**Search over biaxial strain in the (0001) plane for a target strain normal to the plane in MgGeN2 (R3m)**

At which biaxial strain in the (0001) plane does the strain normal to the plane of MgGeN2 (R3m) reach -0.5 %, within 0.1 %? Calculations with PBE in VASP 6.6.1 answer this. Runs are possible only at -2.4, -1.2, +1.2 and +2.4 %.

Starting at +2.4 % yields -0.9 %.

It is known that a crystal that is stretched in a plane usually gets thinner across it. With the current value too low, that points to +1.2 %, and the run there gives -0.5 %. This falls within the tolerance, so the search for -0.5 % ends with two runs.